# How the strain along [100] under uniaxial stress can be chosen to give In3SbSe4S2 (Cm) a required volume per atom

We wish to determine the strain along [100] under uniaxial stress that brings the volume per atom of In3SbSe4S2 (Cm) to 25.23 Å³, to within 0.01 Å³. The calculations are made in VASP with PBE+D3(BJ). Only the settings 0, +0.5, +1 and +1.5 % are available for the calculations.

We begin at 0 % and obtain 25.11 Å³. Our result is too low, and we use what is known to decide the next step. As stretching a crystal usually gives it more volume, the appropriate setting is +0.5 %. With it we obtain 25.17 Å³. A straight line through the last two results reaches the target at about +1.00 %. The nearest available setting is +1 %, which gives 25.23 Å³. The value agrees with the target of 25.23 Å³ within the tolerance, which concludes the search after three runs.